The aim is to identify, among 9 crystals that contain cobalt, one with a bulk modulus of 145.15 GPa (within 4.00 GPa), calculating candidates one after another with MACE-MPA-0 in MACE 0.3.16. Each candidate's volume per atom has been obtained in earlier calculations. The values are summarised in the following table.

| candidate | structure | volume per atom (Å³) |
|---|---|---|
| V13Co3 | P4/mmm | 12.781 |
| TiCoCu2 | Pmmm | 12.755 |
| Al8Co4Ni2PtRh | I4/mmm | 12.285 |
| TiCo3Ir3Mo | P-4m2 | 13.312 |
| Co2NiIrGe4 | Pm | 14.098 |
| Mg2Co2N | P4/mmm | 12.934 |
| Ga6CoIr | Pmn2_1 | 16.805 |
| MgCd2CoO4 | P3m1 | 14.470 |
| Co3Cu | P-6m2 | 11.193 |

The choice of candidates was guided by earlier results for crystals that contain cobalt, in which those with a larger volume per atom mostly show a lower bulk modulus. First in line is TiCo3Ir3Mo, yielding 269.18 GPa. Too high. A crystal with a larger volume per atom is chosen, Ga6CoIr (16.805 Å³), and gives 105.86 GPa. Below target. Next is MgCd2CoO4, chosen for its smaller volume per atom (14.470 Å³), with the result 100.72 GPa. Contrary to the rule of thumb, the value for MgCd2CoO4 lies further from the target, which indicates that the volume per atom alone does not decide the outcome. Since the value is below the target, the next choice is Co2NiIrGe4, whose volume per atom is smaller at 14.098 Å³. The result is 144.34 GPa. The search thus ends with this crystal, which meets the target within the tolerance.